# Which biaxial strain in the (110) plane brings KCl (rock salt) to the wanted volume per atom

I searched for the biaxial strain in the (110) plane at which the volume per atom of KCl (rock salt) is 30.8 Å³, give or take 0.1 Å³, using PET-OMAD-S in UPET. The setup allows runs at -2, -1, 0, +1 and +2 %, but not at any other setting.

The run at 0 % came first, with 30.4 Å³. With the current value too low, and given that stretching a crystal usually gives it more volume, the sensible next step was +2 %. It produced 31.2 Å³. Drawing a straight line through the last two results puts the target near +1.0 %, so I went to the closest setting, +1 %, and got 30.8 Å³. That was close enough, so the search ended after three runs.